We want to know at which share of Sb replaced by As the volume per atom of GaIn4Sb5 (Imm2) comes to 30.64 Å³, give or take 0.30 Å³. The calculations were done with PBEsol in VASP. I should say that runs are possible at 0, 40, 60, 80 and 100 % and at nothing in between.

At 100 %, the first calculation gave 27.08 Å³. Next comes 80 %, with a result of 28.27 Å³. The reason for this choice is that the first run, at an end of the available settings, gave a value that was too low, which leaves only one side open. A straight line through the last two runs reaches the target at about 40 %. The nearest setting available is 40 %, which gave 30.74 Å³. That meets the target within the tolerance, so there was no need to go further. In all, the search used three runs.